This section identifies which of 8 crystals of space group Cmcm that contain oxygen reaches a refractive index at 589 nm with excitons of 2.10 to within 0.01. Each candidate is calculated in turn with HSE06+BSE in VASP. Structural relaxation had been carried out with r2SCAN before the present calculations. The mean atomic mass, known beforehand for all candidates, is given in the table below.

```
candidate  mean atomic mass (u)
VAlO4                        24
MgSnO3                       38
Hf3N2O3                      76
VInO4                        38
MgSiO3                       20
Al2O3                        20
VGaO4                        31
MgSO4                        20
```

Among crystals of space group Cmcm that contain oxygen, a higher mean atomic mass mostly goes with a higher refractive index at 589 nm with excitons, according to earlier results. The search uses this trend.

1. The calculation begins with Al2O3 and yields 1.87.
2. This is below the target, so a crystal with a higher mean atomic mass is next: VInO4, with 38 u. It gives 2.10.

With a result matching 2.10, this crystal is the one sought, identified after two runs.